## Matching a wanted linear thermal expansion coefficient at 300 K within crystals of three elements

The aim is to find which of 13 crystals of three elements has a linear thermal expansion coefficient at 300 K of 4.0 ×10⁻⁶/K to within 0.4 ×10⁻⁶/K. Candidates are taken one at a time and calculated with PBEsol in VASP 6.6.1. From earlier calculations, the Debye temperature of each candidate is already known. The values are listed below.

| candidate | elastic Debye temperature (K) |
|---|---|
| ScAlN2 (P-4m2) | 601.2 |
| Ti3CdC (Pm-3m) | 569.8 |
| AlNiCu (Imm2) | 400.7 |
| BaSiF6 (R-3m) | 351.9 |
| CuBSe2 (I-42d) | 390.6 |
| VMoC2 (P-3m1) | 813.1 |
| GaAlP2 (I-42d) | 471.9 |
| TiAl3N4 (Pm-3m) | 1087.1 |
| ZrPd2Si2 (I4/mmm) | 376.2 |
| CdGeAs2 (I-42d) | 258.4 |
| ZrNbC2 (P4/mmm) | 752.4 |
| B2PN (P3m1) | 1233.5 |
| Au2SnBi (P-6m2) | 151.4 |

In crystals of three elements, as earlier results show, the linear thermal expansion coefficient at 300 K mostly decreases as the Debye temperature becomes higher. This served as our guide in the search. For TiAl3N4, the first candidate, the calculated linear thermal expansion coefficient at 300 K is 7.3 ×10⁻⁶/K. Too high, so we move to a higher Debye temperature. The candidate B2PN has 1233.5 K and gives 4.2 ×10⁻⁶/K. Since this crystal meets the target, we stop here.